Goal: find the thickness of a film with (001) faces at which the ionisation energy of LaYO3 (C2/m) reaches 4.853 eV, within 0.005 eV. Calculations with vdW-DF-C09 in SIESTA 5.4.2. Geometry came from a prior LDA relaxation. Runs are possible only at 5.7, 11.4, 17.2 and 22.9 Å.

First run at 17.2 Å gives 4.952 eV. The value is above target. To find the direction, a second run at 11.4 Å gives 4.934 eV.

Continuing past the last setting, 5.7 Å gives 4.855 eV. That meets the target of 4.853 eV within tolerance. Search closed after three runs.